At which strain along [001] under uniaxial stress does the transverse strain of TiN (rock salt) come to 0.3 %, within 0.1 %? We answer this with PBE calculations in VASP 6.6.1. We can only run the calculation at -3, -1.5, +1.5 and +3 %.

To begin with, we calculate at +3 % and get -0.5 %. So far the result is too low. We know that a crystal that is stretched in one direction usually shrinks across it, and that points the search toward -1.5 %. The run with -1.5 % gave 0.3 %. This is close enough to the target of 0.3 %, and the search ends after two runs.